Selecting a crystal from crystals of three elements by its minimum direct gap

The aim is to find, among 11 crystals of three elements, a crystal with a minimum direct gap of 1.7 eV, accepted within 0.2 eV. Each candidate is calculated separately with mBJ, using VASP 6.6.1. The crystal structures used here were relaxed beforehand with PBE.

The mean atomic mass of each candidate is already known and is listed below.

| candidate | mean atomic mass (u) |
|---|---|
| AlInAs2 (R3m) | 72.91 |
| Zn3SiO5 (P4/nmm) | 33.80 |
| AlGaO3 (R-3) | 28.94 |
| GaCuS2 (R3m) | 49.35 |
| Ga2AsP (R3m) | 61.34 |
| Al2GaN3 (P-3m1) | 27.62 |
| Mg3PbF8 (Cmmm) | 36.01 |
| Ag3SI (R3) | 96.51 |
| Y3AlO6 (Cm) | 38.97 |
| TaSbO5 (Cmcm) | 54.67 |
| TiGeO4 (P-4m2) | 30.75 |

Among crystals of three elements, a higher mean atomic mass has mostly gone with a smaller minimum direct gap in earlier results. This trend guides the choice of candidates.

The first crystal to be calculated is Y3AlO6, and the result is 5.4 eV. Because the value is too high, the search turns to Ag3SI, which has a higher mean atomic mass (96.51 u). The calculation gives 1.8 eV. That meets the target of 1.7 eV within the tolerance, and the search stops after two runs.